At which pressure does the density of PbF2 (fluorite) reach 8.4 g/cm³, within 0.1 g/cm³? Calculations with PBEsol in VASP 6.6.1 are used to find out. The available settings are limited to 0, 5, 10, 15 and 20 GPa.

Run one is at 0 GPa and comes out at 8.0 g/cm³.

So far the result is too low, and pressure raises the density. That points to 5 GPa, and the run there gives 8.4 g/cm³. At 5 GPa the result is 8.4 g/cm³, which meets the target of 8.4 g/cm³. That took two runs.